**Finding the right strain along [100] under uniaxial stress for a chosen density in Ca2TaAlO6 (I4/m)**

At which strain along [100] under uniaxial stress does the density of Ca2TaAlO6 (I4/m) reach 5.606 g/cm³, give or take 0.004 g/cm³? Calculations with SevenNet-l3i5 in SevenNet can answer that. The choice is limited to the settings that can actually be calculated, namely -3, -2, -1 and 0 %.

At 0 %, the first calculation comes out at 5.576 g/cm³. Physics gives a clear hint here, since stretching a crystal usually lowers its density. As the value so far is too low, the next step is −2 %, which yields 5.634 g/cm³. The last two runs, joined by a straight line, reach the target at roughly −1.0 %. So the next run is at −1 %, the nearest setting available, giving 5.605 g/cm³. That is close enough, and the search ends.